For Sc (hcp), the pressure giving a shortest interatomic distance of 3.238 Å within 0.008 Å is sought by calculation (PBE, the unnamed code). Available settings for the runs: -2, -1, 0, 0.9, 2.1, 9, 15, 22.5 and 30 GPa. No other values can be run.

At 0 GPa the first run gives 3.216 Å. The value is too low. Pressure usually brings the atoms closer together, so the search moves to -2 GPa, which gives 3.260 Å. The last two runs, joined by a straight line, put the target near -1.00 GPa. At -1 GPa, the nearest setting, the result is 3.237 Å. That meets the target 3.238 Å within tolerance. Search stopped after three runs.